# Finding the strain along [100] under uniaxial stress at which Si5Sn2C (Cmm2) reaches a target mean nearest-neighbour distance

Question: at which strain along [100] under uniaxial stress does the mean nearest-neighbour distance of Si5Sn2C (Cmm2) reach 2.1884 Å, within 0.0006 Å? Calculations with PET-OMAD-S in UPET 0.3.1 answer it. Runs are possible only at -3, -2, -1 and 0 %.

Starting at 0 %, the calculation returns 2.2007 Å.

The value so far is too high. Since stretching a crystal usually moves its atoms apart, the next run uses −2 %. It gives 2.1923 Å.

The last two runs, joined by a straight line, point to about −2.9 %. The next run, at −3 %, the nearest available setting, gives 2.1881 Å.

That is within the tolerance. The search ends after three runs.